We sought, among 14 crystals that contain tin, a crystal with a Young's modulus of 113 GPa to within 4 GPa. Candidates were calculated one after another with PET-OMat-S+D3(BJ) using UPET 0.3.1.

For each candidate, the mean nearest-neighbour distance is already available from earlier calculations and is given in the table below.

```json
[
  {"candidate": "SiGe3Sn2N8 (Pm)", "mean nearest-neighbour distance (Å)": 1.8437},
  {"candidate": "PtSn2S6 (P-3m1)", "mean nearest-neighbour distance (Å)": 2.5178},
  {"candidate": "ZrSn4S10 (P-3m1)", "mean nearest-neighbour distance (Å)": 2.5769},
  {"candidate": "ZrSn3S8 (P2/m)", "mean nearest-neighbour distance (Å)": 2.5703},
  {"candidate": "Na2SnTeO6 (R-3)", "mean nearest-neighbour distance (Å)": 2.0207},
  {"candidate": "PtSn2SeS5 (P3m1)", "mean nearest-neighbour distance (Å)": 2.5390},
  {"candidate": "Sn3SeS5 (R3)", "mean nearest-neighbour distance (Å)": 2.5932},
  {"candidate": "Sn3Se4S2 (Cm)", "mean nearest-neighbour distance (Å)": 2.6584},
  {"candidate": "ZnSnSe2 (R3m)", "mean nearest-neighbour distance (Å)": 2.5647},
  {"candidate": "Sn3N4 (P31c)", "mean nearest-neighbour distance (Å)": 2.0383},
  {"candidate": "ZrHfSnSe6 (P312)", "mean nearest-neighbour distance (Å)": 2.6874},
  {"candidate": "TiSn2Se5S (P3m1)", "mean nearest-neighbour distance (Å)": 2.6400},
  {"candidate": "VSnS4 (P3m1)", "mean nearest-neighbour distance (Å)": 2.4687},
  {"candidate": "PtSnS4 (P2/m)", "mean nearest-neighbour distance (Å)": 2.4255}
]
```

Earlier results establish a tendency within crystals that contain tin: those with a larger mean nearest-neighbour distance mostly have a lower Young's modulus. The candidates were chosen with this in mind. The first candidate, Na2SnTeO6, gives a Young's modulus of 181 GPa. The value lies above the target. The next candidate, VSnS4, has a larger mean nearest-neighbour distance of 2.4687 Å and gives 50 GPa. To raise the result, we selected a crystal with a smaller mean nearest-neighbour distance: Sn3N4, at 2.0383 Å. Its calculation yields 111 GPa. With the tolerance met, this crystal is identified as the one sought.